This search concerns HfO2 (fluorite): which isotropic strain gives a volume per atom of 12.64 Å³, within 0.10 Å³? Each run is an r2SCAN calculation in the unnamed code. We can only run the calculations at -1.98, -1.37, -0.69, 0, +0.81 and +5.35 %.

Run one is at 0 %. It gives 10.79 Å³.
Our value is too low, and a stretched lattice has more volume per atom. The search therefore moves to +0.81 %, where we get 11.05 Å³.
Following a straight line through the two latest results, the target should lie near +5.76 %. The run at +5.35 %, the nearest setting, gives 12.61 Å³.
The value lies within the tolerance of the target, so no further runs are needed.